We want a volume per atom of 14.86 Å³ for Si2GeO6 (C222), within 0.01 Å³. The setting to change is the strain along [100] under uniaxial stress. All runs are PET-OMat-S calculations in UPET. We can only run the calculation at -2, -1, 0, +1 and +2 %. No other settings are available.

The first setting is −1 %. It gives 14.84 Å³.

With the value too low, and knowing that stretching a crystal usually gives it more volume, we choose +1 %. This run gives 14.93 Å³.

The target lies between the results at −1 % and +1 %. So we try 0 %, which lies between them. It gives 14.89 Å³.

So none of the available settings works. The results for the neighbours −1 % and 0 % enclose 14.86 Å³, yet both lie outside the tolerance. The nearer one is −1 %, with 14.84 Å³. A straight line through both results reaches 14.86 Å³ near −0.6 %.

The runs are summed up in the table that follows. They appear in the order in which they were made.

| strain (%) | volume per atom (Å³) |
|---|---|
| −1 | 14.84 |
| 1 | 14.93 |
| 0 | 14.89 |